At which biaxial strain in the (001) plane does the minimum direct gap of Al5AsP4 (I-4) come to 2.549 eV? The tolerance is 0.020 eV. Runs are done with HSE06@PBE in GPAW 26.7.0. Before these calculations, the geometries were relaxed with PBEsol. The available settings are -3, -2, -1 and 0 %. No others can be run.

The search starts at 0 %, which gives 2.667 eV. An extreme setting was used for the first run. The value it gave was too high. The search can only move one way from there. -1 % came next. It gave 2.552 eV. The target was 2.549 eV. This result is within the tolerance. No further runs are needed.